This search targets a volume per atom of 32.79 Å³, within 0.02 Å³, for Cs6ZnCoCl10 (I-42m), varying the strain along [110] under uniaxial stress. All runs use PBEsol in VASP 6.6.1. Calculations are available only at the following settings: -2.4, -1.6, -0.8 and 0 %.

Run 1 is made at 0 % and gives 33.05 Å³.

It is known that stretching a crystal usually gives it more volume. As the value was too high, the search moved to −1.6 %, and the result was 32.79 Å³. This meets the target within the tolerance. In total, two runs were needed.